# Determination of the biaxial strain in the (0001) plane that gives AlB5N6 (P-62m) a specified minimum direct gap

The task is to determine the biaxial strain in the (0001) plane at which the minimum direct gap of AlB5N6 (P-62m) reaches 3.25 eV, within 0.02 eV. This is addressed by calculations with LDA in VASP. The geometries were taken from an earlier relaxation with PBE+D3(BJ). Calculations are available only at the following settings: 0, +1.5, +3 and +4.5 %.

An initial run is made at +1.5 % and gives 3.14 eV. Since the result falls short of the target and the direction is not yet known, a further run is made at 0 %, giving 3.26 eV. The result agrees with the target of 3.25 eV within the tolerance, so no further runs are needed.